This search looks for the share of S replaced by Te that brings the lattice parameter c of Zn2SeS (P-4m2) to 5.615 Å, within 0.020 Å, using PBEsol in VASP. Runs are possible only at 0, 33.3, 66.7 and 100 %.

Starting at 66.7 %: 5.732 Å. Too high, with no direction known from one run. Second run at 100 %: 5.843 Å.

A linear estimate from the last two runs points to about 32 %. The closest available setting, 33.3 %, gives 5.616 Å. Target reached within the tolerance after three runs, so no further runs are needed.